## A crystal with the wanted volume per atom among crystals of three elements

Which of 13 crystals of three elements has a volume per atom of 18.052 Å³, within 0.800 Å³? We calculate the volume per atom for one candidate at a time, with PBEsol in the unnamed code.

The candidates and their known mean atomic masses are listed below.

\begin{tabular}{lrr}
\hline
candidate & structure & mean atomic mass (u) \\
\hline
Al2CoNi5 & I4/mmm & 50.80 \\
In7As6P & R3m & 91.73 \\
Ga6AsN5 & P31m & 46.94 \\
FePt3B4 & Pm & 85.54 \\
AgPdSn & I4/mmm & 111.00 \\
YSc3O6 & Pmn2\_1 & 31.98 \\
Al14NiPt & Cmmm & 39.47 \\
TaNbCr4 & P6\_3mc & 80.31 \\
Ca3Nb2O8 & C2/m & 33.39 \\
Zn2HgTe3 & P6\_3mc & 119.02 \\
ZnCdTe2 & Pmc2\_1 & 108.25 \\
In2Co3Te2 & R-3m & 94.52 \\
Ti4CN3 & I4/mmm & 30.69 \\
\hline
\end{tabular}

The choice is guided by earlier results for crystals of three elements: there, a higher mean atomic mass mostly means a larger volume per atom.

1. The first calculation, for Ga6AsN5, gives 12.836 Å³.
2. Too low. We move to a higher mean atomic mass and take TaNbCr4 (80.31 u), which gives 13.497 Å³.
3. This is too low, so next is a crystal with a higher mean atomic mass: In2Co3Te2, with 94.52 u. It gives 18.188 Å³.

This crystal is therefore the one looked for. Search complete after three runs.